Selecting from crystals that contain barium by elastic constant C44

Using UPET with PET-OMat-S+D3(BJ), candidates from 11 crystals that contain barium are calculated one by one until one has an elastic constant C44 of 17.3 GPa within 1.0 GPa.

Known values of the volume per atom, from earlier calculations, for each candidate:

```
candidate           volume per atom (Å³)
BaTa2Nb2O11 (R-3m)                17.068
BaS (rock salt)                   32.599
BaO (rock salt)                   21.598
BaCa2AsP (P4mm)                   35.333
BaSr2AsP (P4mm)                   40.120
Ba6GeO8 (Fm-3m)                   20.615
BaTe (rock salt)                  42.785
Ba4Bi2O (I4/mmm)                  37.200
BaZr2PbO6 (P4/mmm)                14.684
BaSe (rock salt)                  36.077
BaPb2P2 (P-3m1)                   29.982
```

Earlier results for crystals that contain barium show that those with a larger volume per atom mostly have a lower elastic constant C44. This guides the choice. The first candidate is BaSr2AsP, and its elastic constant C44 comes out as 0.7 GPa. That is too low, so a crystal with a smaller volume per atom is next: BaPb2P2, whose volume per atom is 29.982 Å³. It gives 25.3 GPa. Linear estimate: a volume per atom near 33.279 Å³. The closest remaining candidate is BaS at 32.599 Å³, which yields 17.2 GPa. This is the crystal that was looked for. It meets 17.3 GPa, and the search needed three runs.